This entry follows a search among 11 crystals of space group Pm that contain phosphorus for a formation energy of -0.561 eV/atom, to within 0.020 eV/atom. Each candidate was calculated in turn with PBEsol in VASP. For reference, here is the volume per atom of every candidate, taken from previous calculations.

```
candidate,volume per atom (Å³)
Ga6SbAsP4,21.76
In3SbP2,28.21
Al6SbAsP4,22.15
In6SbAsP4,27.27
BiSbP2O8,13.35
Al3GaSb2AsP,25.09
Al3GaAs2P2,21.59
Ga5InSbAs2P3,23.10
In4PN3,17.64
AlGa7Sb2P6,22.06
TaNb3BiAsP2,17.61
```

Earlier data on crystals of space group Pm that contain phosphorus point the way here. Those with a larger volume per atom mostly show a higher formation energy.

1. A first calculation for In4PN3 yields a formation energy of 0.041 eV/atom.
2. Above the target, so the search turns to a smaller volume per atom. For BiSbP2O8, with a volume per atom of 13.35 Å³, the result is -2.009 eV/atom.
3. A linear estimate from the last two results points to a volume per atom near 16.38 Å³. The closest remaining candidate is TaNb3BiAsP2, at 17.61 Å³, which yields -0.556 eV/atom.

The search is finished: this is the crystal that was sought, found after three runs.